**Finding the biaxial strain in the (010) plane that gives FeB4 (Pnnm) a chosen density**

Here the task is to find the biaxial strain in the (010) plane that brings the density of FeB4 (Pnnm) to 4.91 g/cm³, with a tolerance of 0.02 g/cm³. The runs are done with PET-OMAD-S in UPET. For this question I work with the settings -3, -1.5, 0, +1.5 and +3 % only, because those are the ones at which a run can be done.

To start, I take 0 % and get 4.68 g/cm³. The current result is too low. I use the fact that stretching a crystal usually lowers its density, so −1.5 % is the natural next step. It gives 4.79 g/cm³.

If the value changed linearly, the target would be reached at about −3.1 %. The closest available setting is −3 %. It gives 4.91 g/cm³. The result lies within the tolerance of the target, so I am done after three runs.